This memo describes a search for the thickness of a film with (110) faces at which BN (zinc blende) has a band gap of 3.825 eV, with a tolerance of 0.080 eV. The calculations use HSE06@PBE in GPAW. The crystal structures used here had previously been relaxed with PBEsol. Only the following settings can be evaluated: 3.8, 8.9, 14 and 19.1 Å.

The starting point is 3.8 Å. The result there is 1.927 eV.

The opening run was placed at the end of the range and returned a value below the target. This leaves candidate settings on one side only. The run at 8.9 Å follows and yields 3.782 eV. This satisfies the tolerance, and the search is concluded.